# The formation energy of crystals that contain strontium: selecting a candidate with a desired value

Which of 16 crystals that contain strontium has a formation energy of -2.5653 eV/atom, to within 0.1000 eV/atom? To answer this, the formation energy is calculated with PBEsol in the unnamed plane-wave code for one candidate at a time. The candidates, together with their mean nearest-neighbour distances from earlier calculations, are listed below.

| candidate | structure | mean nearest-neighbour distance (Å) |
|---|---|---|
| BaSrPb2O6 | Imm2 | 2.25 |
| Sr2ScRuO6 | Fm-3m | 2.11 |
| Sr2ZrNbO6 | P4/mmm | 2.19 |
| SrEu | Cmmm | 3.88 |
| Sr2In2O5 | Ima2 | 2.16 |
| Sr2TiO4 | I4/mmm | 2.10 |
| Sr6SeCN2 | P4/mmm | 2.68 |
| Sr2HfPbO6 | Fm-3m | 2.23 |
| SrAg2 | Imma | 2.94 |
| KSrNb2O6 | P4/mmm | 2.16 |
| SrHfAl2O6 | R32 | 1.95 |
| Sr5Re5Si6 | Cm | 2.59 |
| SrCdSn2P4 | I-4 | 2.57 |
| Sr3Si2As4 | C2/c | 2.60 |
| BaSrZrTiO6 | P4_2/mmc | 2.15 |
| SrCaSbI | Pmmm | 3.16 |

In earlier results for crystals that contain strontium, the mean nearest-neighbour distance and the formation energy mostly rise together, those with a larger mean nearest-neighbour distance having a higher formation energy. This serves as a guide to the choice. For SrCdSn2P4, the first candidate, the calculation yields -0.2130 eV/atom. Since the value exceeds the target, the next candidate should have a smaller mean nearest-neighbour distance. The choice falls on SrHfAl2O6 (1.95 Å), which gives -3.0821 eV/atom. A straight line through the last two results places the target at a mean nearest-neighbour distance of about 2.06 Å. Of the remaining candidates, Sr2TiO4 comes closest, with 2.10 Å, and gives -3.1589 eV/atom. For Sr2TiO4, the value departs from the target rather than approaching it. This shows that the mean nearest-neighbour distance is not all that matters, and further candidates are considered. Being too low, this value points to a crystal with a larger mean nearest-neighbour distance. Sr2HfPbO6, with 2.23 Å, is calculated next and gives -2.5294 eV/atom. This identifies the crystal sought, and the search concludes after four runs.